## Finding the thickness of a film with (100) faces that sets the electron affinity of Ag3PS4 (Pmn2_1)

We wish to know the thickness of a film with (100) faces at which the electron affinity of Ag3PS4 (Pmn2_1) comes to 3.47 eV, give or take 0.01 eV. Calculations with r2SCAN, carried out in GPAW, will settle the question. It should be borne in mind that the computations are limited to 3.8, 7.5, 11.3 and 15.1 Å.

The opening run is made at 15.1 Å, and it returns 3.78 eV. The opening run, at an extreme setting, gave too high a value. That leaves settings on a single side. Next is 7.5 Å, with a result of 3.47 eV. The value is now close enough to 3.47 eV, and no further runs are needed.